The objective was a volume per atom of 19.7 Å³, within 0.4 Å³, from one of 10 crystals of three elements. Candidates were calculated one after another in VASP with r2SCAN+D3(BJ).

The table below gives the known mean atomic mass for every candidate.

| candidate | structure | mean atomic mass (u) |
|---|---|---|
| RbLaO2 | R-3m | 64.09 |
| W2Se3S | R3m | 106.11 |
| MgCdTe2 | P-4m2 | 97.98 |
| SnSeS | P2_1/m | 76.58 |
| HfTeSe | C2/m | 128.35 |
| Ti2P3I3 | Pm | 71.17 |
| In3As2P | Imm2 | 87.55 |
| PtWS4 | P-6m2 | 84.53 |
| Al3InAs4 | P-43m | 61.93 |
| ReMoS4 | P2_1/m | 68.40 |

The candidates were ordered using a trend found in earlier results for crystals of three elements: those with a higher mean atomic mass mostly had a larger volume per atom.

1. The first candidate was SnSeS, with a volume per atom of 24.7 Å³.
2. To bring the value down, a lower mean atomic mass was needed. RbLaO2, at 64.09 u, was calculated and returned 19.5 Å³.

This crystal matched the requirement, and the search ended after two runs.